Tuning the lattice parameter b of AlGaIn2AsP3 (Pmm2) by pressure

Calculations with PBE in CP2K 2026.2 were used to determine the pressure for which AlGaIn2AsP3 (Pmm2) reaches a lattice parameter b of 8.17 Å, within 0.01 Å. The available runs are restricted to 0, 1, 2 and 3 GPa, and intermediate settings were not computed.

A first calculation at 1 GPa yields 8.13 Å. The value so far is too low, and since pressure usually shortens the lattice parameters, the next run moved to 0 GPa, which gave 8.17 Å. With this the target of 8.17 Å is met within the tolerance, and the search is complete.